The strain normal to the plane of LiAl (Fd-3m) is to be brought to -2.304 % (tolerance 0.200 %) by varying the biaxial strain in the (001) plane. Each run uses PBEsol in the unnamed plane-wave code. Settings that can be run are limited to -2, -1, +1 and +2 %.

The first calculation, at +1 %, yields -1.207 %.

So far the value is too high. The next run uses +2 %, chosen because a crystal that is stretched in a plane usually gets thinner across it. It gives -2.291 %.

That meets the target -2.304 % within tolerance. Search stopped after two runs.